The question here is at which pressure the minimum direct gap of SnPbO2 (Cmc2_1) reaches 1.57 eV, to within 0.01 eV. We answer it with rVV10 calculations in the unnamed plane-wave code. The calculations can only be run at the following settings: 0, 1.5, 3 and 4.5 GPa.

We begin at 0 GPa and obtain 1.64 eV.

With the starting setting at one extreme and its result too high, the remaining options all lay in one direction. Following that direction, 3 GPa was run next and gave 1.48 eV.

Assuming the result changes linearly through the last two runs, the target lies at about 1.3 GPa. Using the nearest possible setting, 1.5 GPa, we obtain 1.57 eV.

This meets the target within the tolerance, and the search stops here. All together, three runs were made.